### Finding a crystal with a chosen effective hole mass among crystals of space group P3m1

The question is which of 10 crystals of space group P3m1 has an effective hole mass of 0.460 mₑ, within 0.020 mₑ. I calculate the effective hole mass for one candidate at a time with mBJ in VASP 6.6.1. Before these calculations, I had relaxed the crystal structures with PBEsol.

The table below lists the minimum direct gap of each candidate, taken from earlier calculations.

```
candidate   minimum direct gap (eV)
HfHgCO                          3.0
ZnHgSe2                         1.0
YScGaN3                         2.7
AlBP2                           1.9
MgZnCd2S4                       2.9
MgCdSe2                         2.7
GaAl3As4                        1.9
Cd2HgTe2Se                      0.8
Zn2CdTeSe2                      1.9
SiC                             3.9
```

Guide for the search: among crystals of space group P3m1, earlier results show that a larger minimum direct gap mostly comes with a larger effective hole mass.

The first candidate is Cd2HgTe2Se, which gives 0.210 mₑ.

Too low. The next candidate has a larger minimum direct gap: AlBP2 (1.9 eV). The result is 0.452 mₑ.

This is the crystal sought. The search is complete.